Target density: 3.16 g/cm³, within 0.20 g/cm³. Candidates: 9 crystals of two elements. Calculated one by one, PBE, the unnamed code. Known mean atomic mass for each candidate:

| candidate | structure | mean atomic mass (u) |
|---|---|---|
| TiAl | CsCl type | 37.4 |
| Pt9Ge8 | P1 | 137.5 |
| SrCo2 | P6/mmm | 68.5 |
| Ge3Sb2 | R-3m | 92.3 |
| Si3B | I4/mmm | 23.8 |
| Ga2Cl3 | Pn-3m | 49.2 |
| NaZr4 | Pm-3m | 77.6 |
| Si4Se3 | R3 | 49.9 |
| Cu4Sn | P6_3/mmc | 74.6 |

Among crystals of two elements, earlier results link a higher mean atomic mass to a higher density in most cases. The choice follows this.

Run 1 is Cu4Sn. Its density comes out at 8.16 g/cm³. The value is too high. With a lower mean atomic mass of 23.8 u, Si3B is next and gives 3.18 g/cm³. This crystal is the one we wanted. Search done after two runs.